The aim is to identify which of 10 crystals that contain oxygen has a maximum zone-centre phonon frequency without LO shift of 357 cm⁻¹, within 20 cm⁻¹. The maximum zone-centre phonon frequency without LO shift is calculated for one candidate at a time with PET-MAD-S 1.6 in UPET.

The following values of mean nearest-neighbour distance were taken from earlier calculations on the candidates.

```
candidate	mean nearest-neighbour distance (Å)
Ba2TiMoO6 (P4/mmm)	2.1601
Li2NbBiO6 (R-3)	1.9602
BaZrSeO2 (P4/mmm)	2.4237
W3GeO8 (Pmmm)	1.9327
HfGeO4 (Cmmm)	1.9267
LiInO (P4/mmm)	2.1486
ZnO (rock salt)	2.1316
AlAgTe2O8 (P2/c)	1.9106
MgCdGe2O6 (R3)	1.9255
MgGaInO4 (R3m)	1.9840
```

Among crystals that contain oxygen, a larger mean nearest-neighbour distance has mostly been found together with a lower maximum zone-centre phonon frequency without LO shift in earlier results, and the search is guided accordingly.

1. Li2NbBiO6 was calculated first and yielded 786 cm⁻¹.
2. To bring the value down, the search moved to a larger mean nearest-neighbour distance: Ba2TiMoO6, with 2.1601 Å, gave 531 cm⁻¹.
3. Since the value was above the target, BaZrSeO2 was tried next, with a larger mean nearest-neighbour distance of 2.4237 Å. The result was 341 cm⁻¹.

This is within the tolerance of the target, so this crystal is the one sought, and the search was ended after three runs.